Finding a crystal with a given ionisation energy among films that contain cadmium

Using PBEsol+D3 in SIESTA, we calculate the ionisation energy of 9 films that contain cadmium one at a time until we find one that reaches 4.8 eV within 0.1 eV. All crystal structures had first been relaxed with PBE, and the calculations were then carried out on those structures.

Each candidate's band gap is already available from earlier calculations, and the table below sets these values out.

\begin{tabular}{lrrr}
\hline
candidate & crystal structure & film & band gap (eV) \\
\hline
MgCd2SeS2(11-20) & P3m1 & 4.2 Å & 2.635 \\
MgCd4Se5(11-20) & R3m & 4.4 Å & 2.294 \\
Mg2ZnCdO4(11-20) & P3m1 & 5.1 Å & 1.576 \\
Zn2CdO3(11-20) & P3m1 & 5.1 Å & 1.334 \\
Cd3Hg2SeS4(11-20) & R3m & 8.5 Å & 1.350 \\
ZnCdO2(11-20) & R3m & 6.9 Å & 1.025 \\
SrCdGeTe4(100) & P-42m & 4.2 Å & 1.342 \\
Zn3CdO4(11-20) & P3m1 & 5.0 Å & 1.457 \\
Cd2SiO4(010) & Pbam & 4.9 Å & 0.365 \\
\hline
\end{tabular}

Our choice is guided by earlier results for films that contain cadmium, in which a larger band gap mostly went along with a higher ionisation energy.

Beginning with MgCd2SeS2(11-20), we find an ionisation energy of 6.1 eV. As the last result is too high, we pick Cd2SiO4(010), whose band gap of 0.365 eV is smaller, and find 4.8 eV. With this result inside the tolerance, we have found the crystal we were looking for.